At which strain along [001] under uniaxial stress does the transverse strain of SrHgPBr (Pmm2) reach −0.067 %, within 0.010 %? We answer this with PBE calculations in VASP. Only -2, -1, +1 and +2 % are available as settings for the runs.

We start at −1 % and get 0.069 %. So far the result is too high. We know that a crystal that is stretched in one direction usually shrinks across it, so the next run uses +1 % and gives −0.063 %. This meets the target of −0.067 % within the tolerance, which ends the search after two runs.